This section finds the share of Cl replaced by Br at which LiCl (rock salt) has a volume per atom of 16.3 Å³, within 0.2 Å³. The runs use PBEsol in Quantum ESPRESSO 7.5. The calculations cover only the settings 0, 25, 50, 75 and 100 %.

At 25 %, the first run gives 17.2 Å³. The result is too high, but one run cannot show which way to move. A second run at 0 % gives 16.2 Å³. This meets the target of 16.3 Å³ within the tolerance. The search is complete. Interpolation between the runs puts the exact value of 16.3 Å³ at about 2.5 %.